## Screening crystals that contain oxygen for a set minimum direct gap

We have 8 crystals that contain oxygen and want one with a minimum direct gap of 3.8 eV, give or take 0.1 eV. Each candidate gets its own LDA calculation in GPAW 26.7.0. Before these calculations, HSE06 relaxes the crystal structures. Below, each candidate appears with its known mean atomic mass.

| candidate | mean atomic mass (u) |
|---|---|
| Na2BiSbO4 (C2) | 55 |
| LaY2Al3O9 (Cm) | 36 |
| NbBiO4 (P2/c) | 61 |
| LiTaO3 (R3c) | 47 |
| SiO2 (I4_1/amd) | 20 |
| BaSrPb2O6 (Imm2) | 74 |
| Zn2SiSnO6 (R3) | 37 |
| ZrO2 (Pbcn) | 41 |

Among crystals that contain oxygen, a higher mean atomic mass mostly goes with a smaller minimum direct gap, according to earlier results. The search uses this to pick its next candidate. We begin with SiO2, which gives 6.9 eV. That is too high, so we pick a crystal with a higher mean atomic mass: LiTaO3, with 47 u. It gives 3.7 eV. With that, the search finds its crystal and ends.